Calculations with PBE+D3 in VASP are used, one candidate at a time, to find which of 10 crystals of space group Cm reaches a band gap of 0.88 eV, allowing 0.03 eV. Atomic positions and cells were taken from a prior relaxation with PBE+D3(BJ).

The mean atomic mass of every candidate is already known and is listed below.

| candidate | mean atomic mass (u) |
|---|---|
| Sn4Se3S5 | 72.7 |
| MgSn3O4 | 55.6 |
| Sn2SeS3 | 68.8 |
| BiSbSe3 | 113.5 |
| SiGe5P6 | 48.1 |
| Bi4AsTe3SeBr | 145.3 |
| In3Se2S | 89.1 |
| Ga8Se7S | 71.4 |
| Ga6Se5S | 70.4 |
| As4Se3S3 | 63.3 |

The choice is guided by earlier results for crystals of space group Cm, in which the band gap mostly falls as the mean atomic mass rises. The search opens with In3Se2S, for which the result is 0.47 eV. To bring the result up, a crystal with a lower mean atomic mass is needed, and MgSn3O4, with a mean atomic mass of 55.6 u, gives 1.15 eV. A straight line through the last two results puts the target at a mean atomic mass of about 68.9 u. Of the candidates left, Sn2SeS3 comes nearest, at 68.8 u, and gives 0.98 eV. By a linear estimate from the last two results, the target corresponds to a mean atomic mass near 76.6 u. The closest remaining candidate is Sn4Se3S5 (72.7 u), which yields 0.88 eV. This meets the target of 0.88 eV within the tolerance, so this crystal is the match, after four runs.